## Density of Fe3RhN (Pm-3m) as a function of biaxial strain in the (001) plane

The aim was to find the biaxial strain in the (001) plane for which the density of Fe3RhN (Pm-3m) equals 8.78 g/cm³ within 0.01 g/cm³. All runs used PBEsol in VASP 6.6.1. Calculations are available only at the following settings: -0.5, 0, +0.5 and +1 %.

The first run, at -0.5 %, gives 8.84 g/cm³.

It is known that stretching a crystal usually lowers its density. As the value so far was too high, the search moved to +0.5 %, where the result was 8.72 g/cm³.

A straight line through the last two runs reaches the target at about 0.00 %. The nearest available setting, 0 %, gives 8.78 g/cm³.

With 8.78 g/cm³ at 0 %, the target of 8.78 g/cm³ is reached after three runs.

For reference, all calculations are collected below in the sequence in which they were carried out.

```json
[
  {"strain (%)": -0.5, "density (g/cm³)": 8.84},
  {"strain (%)": 0.5, "density (g/cm³)": 8.72},
  {"strain (%)": 0, "density (g/cm³)": 8.78}
]
```